### Finding the right strain along [001] under uniaxial stress for a chosen uniaxial stress in Mn3Ge (Cu3Au type)

The question here is which strain along [001] under uniaxial stress brings the uniaxial stress of Mn3Ge (Cu3Au type) to 1.3 GPa, within 0.2 GPa. We answer it with WC calculations in GPAW. Results can be obtained for -3, -1.5, +1.5 and +3 % and nothing in between.

At -3 %, the first calculation comes out at -1.8 GPa.

Physics gives a clear hint here, since more stretching needs more tensile stress. As the value so far is too low, the next step is +1.5 %, which yields 1.4 GPa. That is close enough, and the search ends.